Screening crystals that contain hafnium by effective electron mass

This search goes through 9 crystals that contain hafnium one at a time, calculating the effective electron mass with LDA in Quantum ESPRESSO, until one reaches 0.90 mₑ within 0.02 mₑ. Before the calculations, the structures were relaxed using PBE+D3(BJ).

For each candidate, the band gap from earlier calculations is as follows:

| candidate | structure | band gap (eV) |
|---|---|---|
| ZrHfTi2O8 | Pmm2 | 2.199 |
| HfPtS4 | P2/m | 0.567 |
| HfSnO4 | P-3m1 | 2.171 |
| HfCdCl6 | R3 | 3.458 |
| ZrHfS4 | P-3m1 | 0.609 |
| HfIN | R-3m | 0.847 |
| HfBrN | R-3m | 1.760 |
| HfTi3N4Cl4 | Cmm2 | 0.741 |
| HfNCl | R-3m | 2.108 |

For crystals that contain hafnium, earlier results show that a larger band gap mostly goes with a larger effective electron mass. The choice of candidate follows this.

The first candidate is HfSnO4, with an effective electron mass of 0.43 mₑ. The result is below the target, so we moved to HfCdCl6, whose band gap is larger at 3.458 eV. It gives 1.21 mₑ. The result is above the target, so we moved to ZrHfTi2O8, whose band gap is smaller at 2.199 eV. It gives 0.91 mₑ. This crystal matches the target of 0.90 mₑ, and the search stops.